# Volume per atom of Al (fcc) as a function of biaxial strain in the plane normal to [001]

Al (fcc): the biaxial strain in the plane normal to [001] that gives a volume per atom of 15.93 Å³ within 0.03 Å³ is sought. Each run uses LDA in the unnamed code. Runs are possible only at -3, -1, 0 and +1 %.

Starting at 0 %: 15.81 Å³. As stretching a crystal usually gives it more volume, a value that is too low calls for a step toward +1 %. That run gives 15.94 Å³. The target is met within tolerance after two runs. No further runs.